The target is a maximum zone-centre phonon frequency without LO shift of 635 cm⁻¹ for ZrO2 (P4_2/nmc), with a tolerance of 2 cm⁻¹, and the setting to be varied is the pressure. The calculations are done with PET-OMat-S+D3(BJ) in UPET. Only the settings 0, 2.5, 5 and 7.5 GPa are available for the runs.

The first calculation, at 5 GPa, gives 659 cm⁻¹. Because the result is too high and a single run cannot reveal the direction to take, a further calculation follows at 7.5 GPa. It gives 670 cm⁻¹.

By a linear estimate from the two most recent runs, the target lies at about -0.5 GPa. The calculation at the nearest available setting, 0 GPa, gives 635 cm⁻¹. This is close enough to the target to end the search, which took three runs in total.